Cs2SnI6 (Fm-3m): setting the transverse strain by means of strain along [001] under uniaxial stress

The question addressed here is which strain along [001] under uniaxial stress gives Cs2SnI6 (Fm-3m) a transverse strain of -0.4 %, with a tolerance of 0.1 %. The answer is obtained from PBEsol calculations in the unnamed code. Calculations are available only at the following settings: -2, -1, +1 and +2 %.

The search begins at +2 %, where the result is -0.7 %. At this stage the result is too low. It is known that a crystal that is stretched in one direction usually shrinks across it. The search therefore moves to -1 %, where the calculated value is 0.4 %. A straight line through the last two runs reaches the target at about +1.2 %. The nearest available setting is +1 %, which gives -0.4 %. The deviation from -0.4 % is within the tolerance. The search is therefore complete after three runs.